Objective: identify which of 14 crystals that contain rhodium has a density of states near the Fermi level of 1.22 states/eV per atom, within 0.04 states/eV per atom. The density of states near the Fermi level is calculated for one candidate at a time with WC in FLEUR MaX-R8.1. Atomic positions and cell parameters were taken from a preceding PBEsol relaxation. Each candidate is listed with its mean atomic mass, which does not need to be calculated.

```
candidate          mean atomic mass (u)
MnGaNiRh (Pmmm)                    71.6
CdRhGe3 (I4mm)                     86.6
Co4PdPt2Rh (P2/m)                 104.4
RhRu2 (Cmcm)                      101.7
AlCoRh (Pmmm)                      62.9
RhRu (R-3m)                       102.0
LiAl2Rh (Heusler)                  41.0
MnInNiRh (Pmmm)                    82.8
SrRh2P2 (I4/mmm)                   71.1
RhO2 (rutile)                      45.0
NiRhRu (I4mm)                      87.6
Co2RhIr (P2/m)                    103.2
TiNbRh4 (F-43m)                    92.1
GdRh5 (P6/mmm)                    112.0
```

For crystals that contain rhodium, earlier results indicate that mean atomic mass and density of states near the Fermi level mostly rise together: a higher mean atomic mass goes with a higher density of states near the Fermi level. This relation is used to select candidates.

Starting with SrRh2P2, the calculation yields a density of states near the Fermi level of 0.59 states/eV per atom. The value is too low. Co4PdPt2Rh, with its higher mean atomic mass of 104.4 u, is calculated next and yields 1.10 states/eV per atom. Below target. Selecting a higher mean atomic mass: GdRh5, mean atomic mass 112.0 u, result 1.24 states/eV per atom. This is the crystal that was looked for. No further candidates are examined.